In this part we want to find which of 15 crystals of space group Pmm2 that contain oxygen has a volume per atom of 16.665 Å³, within 0.200 Å³. The volume per atom is calculated for one candidate at a time with PBEsol in SIESTA.

The table below lists the mean atomic mass of each candidate, which we already know.

```json
[
  {"candidate": "Li2TaNbO6", "mean atomic mass (u)": 38.4},
  {"candidate": "SrCaZr2O6", "mean atomic mass (u)": 40.6},
  {"candidate": "Hf2TiVO8", "mean atomic mass (u)": 48.6},
  {"candidate": "Ca2TaBiO6", "mean atomic mass (u)": 56.6},
  {"candidate": "ZrSnPb2O6", "mean atomic mass (u)": 72.0},
  {"candidate": "BaCaTi2O6", "mean atomic mass (u)": 36.9},
  {"candidate": "LaCoSO2", "mean atomic mass (u)": 52.4},
  {"candidate": "SrZr2PbO6", "mean atomic mass (u)": 57.3},
  {"candidate": "MgZn3O4", "mean atomic mass (u)": 35.6},
  {"candidate": "ZrHf2GeO8", "mean atomic mass (u)": 54.1},
  {"candidate": "Sr2TaBiO6", "mean atomic mass (u)": 66.1},
  {"candidate": "LaCoSeO2", "mean atomic mass (u)": 61.8},
  {"candidate": "Ba2HfTiO6", "mean atomic mass (u)": 59.7},
  {"candidate": "LiNb2AlO6", "mean atomic mass (u)": 31.6},
  {"candidate": "Ba2ScNbO6", "mean atomic mass (u)": 50.9}
]
```

Previous results for crystals of space group Pmm2 that contain oxygen suggest that the mean atomic mass and the volume per atom tend to rise together: a higher mean atomic mass mostly means a larger volume per atom. We let this guide our choice. The first candidate is Ba2ScNbO6, and its volume per atom comes out as 13.862 Å³. The value is below the target, so we picked Sr2TaBiO6, which has a higher mean atomic mass (66.1 u). Its result is 16.716 Å³. So this is the crystal we were looking for.